Which biaxial strain in the (0001) plane brings the minimum direct gap of BN (P6_3/mmc) to 6.108 eV, give or take 0.020 eV? The answer comes from GLLB-SC calculations in GPAW. For the crystal structures, a prior relaxation with rev-vdW-DF2 was used. Results are available for -1.5, 0, +1.5 and +3 %, and nowhere in between.

Starting at 0 % gives a value of 6.386 eV. The value is above the target. With only one run, the direction is not yet known, so +3 % is tried next and gives 6.105 eV. This is within the tolerance, so the search ends here.